Among 15 crystals of space group Cmmm that contain iron, we look for a longitudinal speed of sound of 5.737 km/s, within 0.100 km/s. Calculations with PET-OMat-S in UPET 0.3.1 test the candidates one after another. For every candidate, the mean atomic mass is known in advance:

\begin{tabular}{lr}
\hline
candidate & mean atomic mass (u) \\
\hline
TaV4FeO12 & 35.1 \\
MnFeCo & 56.6 \\
Fe7Ni & 56.2 \\
MnFe3 & 55.6 \\
Fe2NiW2 & 107.6 \\
AlInFe4B4 & 40.8 \\
Fe2NiPt & 91.4 \\
Mg3FeB8 & 17.9 \\
La3Al2FeO9 & 44.7 \\
FeCoPd2 & 81.9 \\
Fe9Pt2Ge & 80.4 \\
Fe4Co3Pt & 74.4 \\
Al3Fe5 & 45.0 \\
Mn2Fe2N & 47.1 \\
Fe7Co & 56.2 \\
\hline
\end{tabular}

The choice is guided by earlier results. In crystals of space group Cmmm that contain iron, a higher mean atomic mass mostly comes with a lower longitudinal speed of sound.

1. The search begins with Mg3FeB8. It gives 10.172 km/s.
2. Too high. We move to a higher mean atomic mass and pick Fe2NiPt (91.4 u). The result is 5.088 km/s.
3. Linear estimate: mean atomic mass near 82.0 u. Of the remaining crystals, FeCoPd2 is closest (81.9 u). The calculation gives 4.801 km/s.
4. This goes against the rule of thumb. FeCoPd2 moved the result away from the target. Other factors matter besides mean atomic mass. The search continues. To raise the value, Fe4Co3Pt is calculated (mean atomic mass 74.4 u, lower): 4.922 km/s.
5. The value is below the target. Next is MnFeCo, with a lower mean atomic mass of 56.6 u. It gives 5.736 km/s.

Close enough. This is the crystal with a result near 5.737 km/s, and no more candidates are needed.